### Locating a target change in volume per atom for TiSnS4 (P3m1) by scanning the pressure

For TiSnS4 (P3m1), the pressure giving a change in volume per atom of -1.4 % within 0.2 % is sought through PBE+D3(BJ) calculations in GPAW. Runs are available at 0.5, 1, 1.5 and 2 GPa and at no intermediate values.

We start at 1.5 GPa and obtain -3.7 %.

Below target after one run, the search continues at 2 GPa, with a result of -4.7 %.

From a straight line through the two latest results, the target lies near 0.35 GPa. We use 0.5 GPa, the closest setting, and obtain -1.4 %.

The result agrees with the target of -1.4 % within the tolerance, and the search is complete.